The aim is to find the biaxial strain in the (0001) plane at which the volume per atom of FeCoSi4 (R-3m) reaches 12.733 Å³, within 0.030 Å³. This is determined with PBEsol calculations in VASP 6.6.1. Runs are available at -2.4, -1.2, 0, +1.2 and +2.4 % and at no intermediate or further settings.

The first run, at 0 %, gives 12.602 Å³.

It is known that stretching a crystal usually gives it more volume. With the current value too low, this points to +1.2 % as the next setting. The run gave 12.752 Å³.

This is within the tolerance, so the search ends after two runs.

An interpolation between the runs gives about +1.05 % for exactly 12.733 Å³.